For BN (Fmm2), the in-plane stress should reach −35.0 GPa, within 3.0 GPa. The biaxial strain in the (010) plane needed is found with rev-vdW-DF2 in Quantum ESPRESSO 7.5. Calculations are available only at -3, -1.5, +1.5 and +3 %.

The first run, at +3 %, gives 27.6 GPa. So far the result is too high, and more stretching needs more tensile stress. The search therefore continues with −1.5 %, giving −17.2 GPa.

Through the last two results, a straight line meets the target at about −3.3 %, so the next run is at −3 %. It gives −37.1 GPa. This meets the target of −35.0 GPa within the tolerance after three runs.